Target: a density of states near the Fermi level of 2.029 states/eV per atom, within 0.070 states/eV per atom. Candidates: 11 films with (001) faces. Each is calculated in turn with r2SCAN in GPAW. Earlier calculations give the mean nearest-neighbour distance of each candidate:

| candidate | crystal structure | film | mean nearest-neighbour distance (Å) |
|---|---|---|---|
| Ge(001) | Pm-3m | 10.8 Å | 2.5768 |
| Mo(001) | bcc | 7.8 Å | 2.6519 |
| HfTa2Ge6(001) | C222 | 20.5 Å | 2.6696 |
| TiCu2(001) | Cmcm | 6.5 Å | 2.5599 |
| Pd(001) | fcc | 11.7 Å | 2.7586 |
| Pt(001) | fcc | 3.9 Å | 2.7272 |
| Ti(001) | fcc | 6.2 Å | 2.7994 |
| YC2(001) | I4/mmm | 9.2 Å | 1.6543 |
| TiC(001) | rock salt | 8.6 Å | 2.1239 |
| TaNb2Al9(001) | Immm | 5.7 Å | 2.7008 |
| Cu(001) | fcc | 5.5 Å | 2.5088 |

The choice is guided by earlier results for films with (001) faces: where the mean nearest-neighbour distance is larger, the density of states near the Fermi level is mostly higher as well.

For Ge(001), the first candidate, the density of states near the Fermi level comes out as 0.446 states/eV per atom. Below the target. Ti(001) has a larger mean nearest-neighbour distance, 2.7994 Å, and gives 2.200 states/eV per atom. A linear estimate from the last two results gives a mean nearest-neighbour distance of about 2.7777 Å. The closest remaining candidate is Pd(001), with 2.7586 Å. It gives 2.013 states/eV per atom. That matches 2.029 states/eV per atom within the tolerance. The search stops after three runs.